## Setting the band gap of Y2HfGeO7 (Cm) through the pressure

At what pressure does the band gap of Y2HfGeO7 (Cm) come to 3.683 eV, within 0.009 eV? The runs below, done with r2SCANh in the unnamed code, answer this. I should mention that the geometries were relaxed with r2SCAN before these calculations were done. I should say that runs are possible at 0, 2.5, 5, 7.5 and 10 GPa and at nothing in between.

At 7.5 GPa, the first calculation gave 3.799 eV. That is too high, and from one run alone it isn't clear which way to go, so the second run was at 5 GPa. It gave 3.757 eV. A linear estimate from the last two runs gives about 0.6 GPa. The next run was therefore at 0 GPa, the nearest available setting, with a result of 3.684 eV. This result is close enough to 3.683 eV, so no further runs are needed. The search took three runs in total.